Searching films that contain cadmium for a target band gap

We search 12 films that contain cadmium for a band gap of 2.369 eV, within 0.090 eV, calculating one candidate at a time with PBEsol in VASP 6.6.1. The candidates and their mean nearest-neighbour distances, as found in earlier calculations, are these:

```
candidate	crystal structure	film	mean nearest-neighbour distance (Å)
Cd2PI(11-20)	R3m	4.3 Å	2.54
Li2ZnCd(111)	–	8 Å, Zn at the surface	2.71
MgCd2Te2Se(010)	Cm	11.2 Å	2.65
CdTe(110)	zinc blende	11.5 Å	2.78
MgCdSe2(110)	I-42d	6.4 Å	2.54
CdSeO4(100)	Pmn2_1	6.6 Å	1.76
MgCdSeS(11-20)	P3m1	10.4 Å	2.48
ZnCdTeS(110)	–	9 Å, S at the surface	2.45
Sr2CdPt2(100)	Immm	4.5 Å	2.79
MgZn3Cd2S6(10-10)	P31m	11.7 Å	2.33
Cd2SnTeSe2(11-20)	P-3m1	8.3 Å	2.71
CdS(110)	rock salt	13.3 Å	2.63
```

Among films that contain cadmium, a larger mean nearest-neighbour distance has mostly gone with a smaller band gap in earlier results, and the search uses this.

For MgCdSeS(11-20), calculated first, the result is 1.985 eV. The result is below the target. We turn to MgZn3Cd2S6(10-10), whose mean nearest-neighbour distance is smaller at 2.33 Å, and obtain 2.246 eV. The last value is too low. A smaller mean nearest-neighbour distance points to CdSeO4(100), at 1.76 Å, which gives 2.349 eV. Its value matches the target of 2.369 eV within the tolerance, so this is the crystal the search looked for.